## Matching a target ionisation energy in ZnBe3Se2S2 (R3m) by varying the thickness of a film with (11-20) faces

This search looks for the thickness of a film with (11-20) faces that brings the ionisation energy of ZnBe3Se2S2 (R3m) to 6.058 eV, with a tolerance of 0.020 eV, using WC calculations run in SIESTA 5.4.2. The crystal structures used here had been relaxed beforehand with PBEsol. Only the settings 3.6, 5.4, 7.2 and 9 Å were available for the runs.

Starting at 5.4 Å, we obtain 6.116 eV. The first value is too high. A run at 3.6 Å is needed to establish the direction, and it gives 6.617 eV. The last step went the wrong way, so the next run is at 7.2 Å, on the other side. It gives 6.064 eV. This is within the tolerance of the target, so the search ends here.

The table below lists all runs described above, in the order in which they were made.

```
thickness (Å)  ionisation energy (eV)
5.4                             6.116
3.6                             6.617
7.2                             6.064
```